We want the strain along [100] under uniaxial stress at which Au2PdPt (P2/m) has a uniaxial stress of 1.395 GPa, to within 0.100 GPa, and we find it with PET-MAD-S 1.6 calculations in UPET 0.3.1. The possible settings are -1.5, -0.75, +0.75 and +1.5 %. Runs at other values are not an option.

The first run, at -0.75 %, gives -0.697 GPa. Physics gives a clear hint here, since more stretching needs more tensile stress. As the value so far is too low, the next step is +0.75 %, which yields 0.715 GPa.

Drawing a straight line through the last two results puts the target near +1.47 %. We take +1.5 %, the closest setting on offer, and get 1.405 GPa. This meets the target of 1.395 GPa within the tolerance, so no further runs are needed. In all, the search took three runs.